To find the biaxial strain in the (001) plane at which the density of GaSb (zinc blende) is 5.292 g/cm³, within 0.007 g/cm³, I ran a series of calculations with SevenNet-0 in SevenNet. I should add that I can only run the calculations at 0, +1, +2 and +3 % and at nothing in between.

The first setting was +3 %, with a result of 5.161 g/cm³. Since the value was too low and stretching a crystal usually lowers its density, the sensible next step was +2 %. It gave 5.202 g/cm³. The last two runs, joined by a straight line, point to about −0.2 %. I ran the nearest setting available, 0 %, which came out at 5.292 g/cm³. Since this lies within the tolerance, the search was complete after three runs.

All of the runs described so far are listed below, from first to last.

| strain (%) | density (g/cm³) |
|---|---|
| 3 | 5.161 |
| 2 | 5.202 |
| 0 | 5.292 |